## Finding a match in maximum zone-centre phonon frequency without LO shift among crystals with the fluorite structure

The goal is to find, among 13 crystals with the fluorite structure, a crystal whose maximum zone-centre phonon frequency without LO shift is 1324 cm⁻¹ to within 40 cm⁻¹. The maximum zone-centre phonon frequency without LO shift was computed with LDA in Quantum ESPRESSO 7.5, candidate by candidate. For each candidate, the bulk modulus is already available from earlier calculations:

```
candidate  bulk modulus (GPa)
CaH2                    50.34
HgF2                   119.73
SrCl2                   44.23
CaCl2                   50.31
CdF2                   127.03
CoSi2                  203.91
NbH2                   200.13
LaH2                    70.02
NiSi2                  166.00
VH2                    200.64
CaF2                   101.76
SrF2                    85.45
ScH2                   109.12
```

Looking at earlier results for crystals with the fluorite structure, those with a higher bulk modulus tend to have a higher maximum zone-centre phonon frequency without LO shift. I used that to pick candidates. First up: CaF2, with a maximum zone-centre phonon frequency without LO shift of 339 cm⁻¹. The value falls short, so the search moves to a higher bulk modulus. VH2, with 200.64 GPa, comes out at 1409 cm⁻¹. Going by a straight line through the last two results, the target sits at roughly 192.79 GPa in bulk modulus. Next is NbH2 (200.13 GPa), the closest match left, at 1316 cm⁻¹. This crystal fits 1324 cm⁻¹, which means the search is over after three runs.